This search looks for the biaxial strain in the (111) plane that brings the maximum zone-centre phonon frequency without LO shift of RbF (rock salt) to 141.9 cm⁻¹ (tolerance 0.4 cm⁻¹). Calculations use PBEsol in Quantum ESPRESSO 7.5. The available settings are limited to 0, +0.8, +1.6 and +2.4 %, and the answer must be sought among these.

At 0 % the first run comes out at 147.4 cm⁻¹. Since the first run already used an extreme setting and its value was too high, the search can only move one way. +1.6 % is next and gives 141.7 cm⁻¹. That matches 141.9 cm⁻¹ within the tolerance. Search finished.